## Which of the crystals of space group P4mm has the shear modulus we want

Which of 11 crystals of space group P4mm has a shear modulus of 94 GPa, within 4 GPa? To find out, we run PET-OMat-S calculations in UPET 0.3.1, one candidate per run. From earlier calculations we already know the mean nearest-neighbour distance of each candidate:

```
candidate	mean nearest-neighbour distance (Å)
Ta3Cr3N4	2.0606
Ti2Ta2NiRu5	2.6467
AlRhRuMo	2.6063
KIn2AsC	2.5505
CoNi4Pd2Pt	2.5232
NbGaRhRu	2.6510
Co2NiAg	2.4833
ScMnCoMo	2.5864
CsY2AsC	2.7336
Co3Ni4Cu	2.4625
Cs2Li2Br3Cl	2.7975
```

Going by earlier results for crystals of space group P4mm, those whose mean nearest-neighbour distance is larger mostly have a shear modulus that is lower. That steers the next pick.

1. We start with AlRhRuMo, whose shear modulus comes out as 111 GPa.
2. That is too high, so a crystal with a larger mean nearest-neighbour distance comes next: NbGaRhRu, with a mean nearest-neighbour distance of 2.6510 Å. It gives 56 GPa.
3. Drawing a straight line through these two points, the target falls near a mean nearest-neighbour distance of 2.6201 Å. Closest among the remaining crystals is Ti2Ta2NiRu5 (2.6467 Å), which gives 92 GPa.

Here we have it: this crystal is the one we wanted.